We look for the biaxial strain in the (001) plane that brings the volume per atom of Al4As3P (Pmm2) to 22.54 Å³, allowing a deviation of 0.04 Å³. The runs are PBEsol calculations carried out in Quantum ESPRESSO 7.5. Here the available settings are 0, +1, +2 and +3 %, and results exist for no others.

A first calculation at 0 % yields 22.25 Å³. As the value we have is too low, we use the fact that stretching a crystal usually gives it more volume to decide where to go next. This points to +1 %, for which the calculation gives 22.46 Å³. The direction was right, but the step was too small. Going on to +2 % yields 22.66 Å³. Since no further setting lies between +1 % and +2 %, and neither of their results is within the tolerance of the target, no setting satisfies the condition. The closest is +1 %, which gives 22.46 Å³. Linear interpolation between the two results suggests that 22.54 Å³ would be met at about +1.4 %.